**Finding the strain along [100] under uniaxial stress that gives Nb2CN (P4/mmm) a chosen density**

For Nb2CN (P4/mmm), the question is which strain along [100] under uniaxial stress gives a density of 7.934 g/cm³ within 0.007 g/cm³. It is answered with PBE calculations, run in CP2K 2026.2. Only the settings 0, +1.5, +3 and +4.5 % are available for runs.

Starting at 0 %, the calculation gives 7.984 g/cm³. It is known that stretching a crystal usually lowers its density. As the value obtained so far is too high, the search moves to +3 %, and the result there is 7.878 g/cm³. Following a straight line through the last two runs, the target lies near +1.4 %. The next run uses +1.5 %, the nearest setting, and gives 7.929 g/cm³. The target, 7.934 g/cm³, is reached within the tolerance, so the search ends.